Runs with PBEsol in SIESTA search for the thickness of a film with (001) faces that brings the mean nearest-neighbour distance of LaNbO4 (I4_1/a) to 1.950 Å, within 0.001 Å. The available settings are 5.9, 8.8, 11.7 and 14.7 Å, and nothing in between can be run.

Starting at 14.7 Å yields 1.964 Å. Already at an end of the range, the first run gave a value that is too high. That leaves settings on one side only. Next is 8.8 Å, which gives 1.959 Å. Right direction, too short a step. Moving on to 5.9 Å gives 1.949 Å. Here the search ends, since the result is within the tolerance.

Every run mentioned so far is collected in the following table, first to last.

| thickness (Å) | mean nearest-neighbour distance (Å) |
|---|---|
| 14.7 | 1.964 |
| 8.8 | 1.959 |
| 5.9 | 1.949 |